Search for the biaxial strain in the (001) plane at which ZnS (zinc blende) reaches a given minimum direct gap

Goal: a minimum direct gap of 2.02 eV for ZnS (zinc blende), within 0.01 eV, by varying the biaxial strain in the (001) plane. All runs use PBEsol in VASP 6.6.1. Runs are possible only at 0, +0.8, +1.6 and +2.4 %.

A first run at +1.6 % yields 1.95 eV. This is too low, and one run does not show which way to go, so a second run is made at +2.4 %. It gives 1.89 eV. The linear estimate from the last two runs is about +0.67 %. The next run uses the nearest available setting, +0.8 %, and gives 2.02 eV. The target is met at +0.8 %, with 2.02 eV.